We look for a crystal among 8 crystals of the Cu3Au type that contain palladium whose product of resistivity and mean free path is 8.8 ×10⁻¹⁶ Ω m², to within 0.1 ×10⁻¹⁶ Ω m². Each candidate is calculated in turn with PBEsol, using VASP.

The table below gives the Fermi velocity of the candidates, as obtained in earlier calculations.

```
candidate,mean Fermi velocity (×10⁵ m/s)
PdRu3,5.2
Ni3Pd,2.6
LiPd3,3.3
VPd3,2.3
Co3Pd,3.2
NiPd3,2.7
PdIr3,3.7
CoPd3,2.6
```

In earlier results for crystals of the Cu3Au type that contain palladium, crystals with a higher Fermi velocity were mostly found to have a smaller product of resistivity and mean free path. This is taken into account when selecting the next candidate. We start with CoPd3, which gives 5.8 ×10⁻¹⁶ Ω m². Since the value is too low, the next candidate is VPd3, with a lower Fermi velocity of 2.3 ×10⁵ m/s. Its result is 8.8 ×10⁻¹⁶ Ω m². This crystal is the one sought, and the search ends with two runs in total.